Search over shear strain between [001] and [100] for a target mean nearest-neighbour distance in FeCoB2 (Pmn2_1)

Goal: find the shear strain between [001] and [100] at which the mean nearest-neighbour distance of FeCoB2 (Pmn2_1) reaches 1.9501 Å, within 0.0008 Å. Calculations with PBE in VASP are used to answer this. Of all possible settings, only 0, +1.2, +2.4 and +3.6 % can be used in a run.

Run 1, at 0 %, comes out at 1.9602 Å. With the starting run at the edge of the range and its value too high, all remaining candidates lie on one side. Result for +1.2 %: 1.9560 Å. Fitting a straight line to the last pair of runs points to about +2.9 %. At +2.4 %, the nearest setting on offer, the result is 1.9505 Å. That is within tolerance, so the search stops here.